## CuPt7 (Fm-3m) and strain along [110] under uniaxial stress: a step-by-step search for a wanted uniaxial stress

Here we search for the strain along [110] under uniaxial stress that brings the uniaxial stress of CuPt7 (Fm-3m) to 1.0 GPa, to within 0.2 GPa. Each trial is a calculation with EAM in LAMMPS. Only -1, -0.5, +0.5 and +1 % are available as settings for the runs, and any answer must be chosen from among them.

A first run at +1 % gives us 2.1 GPa. Since the result so far is too high and since more stretching needs more tensile stress, the sensible next step is −0.5 %. Running it gives −1.1 GPa. From a linear estimate based on the latest two runs, the target should be reached at about +0.48 %. We choose +0.5 % as the nearest setting and obtain 1.1 GPa. That result is close enough to the target, 1.0 GPa, and the search ends after three runs.